We want the strain along [0001] under uniaxial stress at which HfSiC2 (P3m1) has a volume per atom of 12.88 Å³, to within 0.01 Å³. To find it we run AM05 in VASP 6.6.1 at several settings. Only -2, -1, 0, +1 and +2 % are available as settings for a run.

The first run, at 0 %, gives 12.92 Å³. The current result is too high. It helps to recall that stretching a crystal usually gives it more volume. Following that, we moved to -2 %, with a result of 12.84 Å³. A straight line through the last two runs reaches the target at about -1.0 %. The nearest setting we can use is -1 %, and it gives 12.88 Å³. 12.88 Å³ at -1 % meets the target of 12.88 Å³, so we stop here after three runs.